**Finding the share of Y replaced by Pb at which YS (rock salt) reaches a target density**

We look for the share of Y replaced by Pb that brings the density of YS (rock salt) to 5.5 g/cm³ (tolerance 0.2 g/cm³), calculating with PBEsol in VASP. Only a fixed set of settings can be run here: 0, 25, 50, 75 and 100 %.

At 25 %, the result is 5.8 g/cm³. That is too high. One run alone does not tell which way to go, so the next is at 50 %. It gives 6.5 g/cm³. That moved the wrong way. We switch to the other side and try 0 %, which gives 4.9 g/cm³. No available setting hits 5.5 g/cm³. It lies between the results of the neighbouring settings 0 % and 25 %, and both miss the tolerance. Closest is 25 % at 5.8 g/cm³. By linear interpolation, the target would be reached at about 17 %.